## Lattice parameter b of Y2TaN3O (Immm) as a function of pressure

For Y2TaN3O (Immm), the pressure is sought that gives a lattice parameter b of 3.945 Å, with a tolerance of 0.004 Å. All runs use HSE06 in the unnamed code. The available settings are limited to 0, 5, 10 and 15 GPa, and each run uses one of these.

Starting at 10 GPa, the calculation yields 3.918 Å. The current result is too low. It is known that pressure usually shortens the lattice parameters, so the search moves to 5 GPa, where the value is 3.946 Å. The value is within the tolerance, which ends the search after two runs. An interpolation between runs places the exact value of 3.945 Å at about 5.18 GPa.